Out of 13 crystals of space group I-4m2 that contain nitrogen, we look for a crystal whose maximum zone-centre phonon frequency without LO shift comes to 966 cm⁻¹, allowing 20 cm⁻¹. Its maximum zone-centre phonon frequency without LO shift is computed candidate by candidate with PET-OMat-S in UPET.

From earlier calculations, we know the bulk modulus of each candidate. The values are collected in the table below.

```
candidate,bulk modulus (GPa)
Al5As2N3,119.0
Al2InAs2N,80.2
AlGa2As2N,81.8
Ga3B2N5,225.2
Al2InP2N,91.6
B3PN2,255.0
Ti2Ru2CN,200.1
Al3Ga2As4N,76.5
In5As4N,55.7
Sc5Al2InN8,144.6
CaMgTa2N4,216.4
YScIn2N4,160.3
Ti2V2CN,154.5
```

Among crystals of space group I-4m2 that contain nitrogen, a higher bulk modulus has mostly gone together with a higher maximum zone-centre phonon frequency without LO shift in earlier results, and the search uses this to decide which candidate to try.

For the first candidate, Sc5Al2InN8, the maximum zone-centre phonon frequency without LO shift is found to be 620 cm⁻¹.

That result is too low, so a crystal with a higher bulk modulus comes next: B3PN2, whose bulk modulus is 255.0 GPa. It gives 967 cm⁻¹.

This is within the tolerance around the target of 966 cm⁻¹, so the crystal sought has been found.